The density of TlGeN2 (P6_3/mmc) as a function of pressure

The question here is which pressure gives TlGeN2 (P6_3/mmc) a density of 8.24 g/cm³, within 0.04 g/cm³, and we settled it with PBEsol calculations in SIESTA. The available runs are restricted to 0, 1.5, 3 and 6 GPa, and intermediate settings were not computed.

A first calculation at 1.5 GPa yields 7.76 g/cm³. Given that pressure raises the density, a value that is too low points toward 6 GPa, and the run there gave 8.22 g/cm³. This lies within the tolerance around the target of 8.24 g/cm³, so the search ends after two runs.